# Screening crystals of space group P6_3/mmc by their transverse speed of sound

In this example we search among 8 crystals of space group P6_3/mmc. The goal is a transverse speed of sound of 1.906 km/s, within 0.060 km/s. We run PET-OMAD-S calculations in UPET 0.3.1, one candidate after another.

We already know the mean nearest-neighbour distance for every candidate from earlier calculations. Here they are.

| candidate | mean nearest-neighbour distance (Å) |
|---|---|
| Li3Bi | 2.74 |
| VZn3N3 | 1.87 |
| GaInSe3 | 2.59 |
| SrAgP | 2.76 |
| GaInS3 | 2.45 |
| InCuO2 | 1.91 |
| GaInO3 | 1.99 |
| AlInO3 | 1.94 |

We can use earlier results for crystals of space group P6_3/mmc. In these, a larger mean nearest-neighbour distance usually comes with a lower transverse speed of sound. So the mean nearest-neighbour distance helps us choose. The search starts at GaInSe3. There the transverse speed of sound is 1.683 km/s. The target is higher than this. We move to a crystal with a smaller mean nearest-neighbour distance. That is GaInO3, at 1.99 Å. The result is 3.370 km/s. By a straight line through the last two points, the target lies near 2.51 Å in mean nearest-neighbour distance. GaInS3 (2.45 Å) is nearest and gives 2.372 km/s. This search ends without finding the wanted crystal. The results so far narrow the mean nearest-neighbour distance down to a range. The search rule narrows it in the same way. That range runs from 2.45 Å to 2.59 Å. No untried candidate has a mean nearest-neighbour distance inside it. The closest we came was GaInSe3, at 1.683 km/s.